The aim is to find the thickness of a film with (0001) faces that gives VSi2 (P6_222) a surface energy of 2.424 J/m², to within 0.004 J/m². We run calculations with PBEsol in VASP to find it. Only the following settings are possible for the runs: 4.2, 6.3, 8.4 and 10.6 Å.

At 8.4 Å, the first run gives 2.409 J/m².

That is too low. To find out which way to go, we make a second run at 6.3 Å. The result is 2.405 J/m².

The last step moved away from the target. We try 10.6 Å instead, on the other side. This gives 2.423 J/m².

This result is within the tolerance. The search took three runs in total.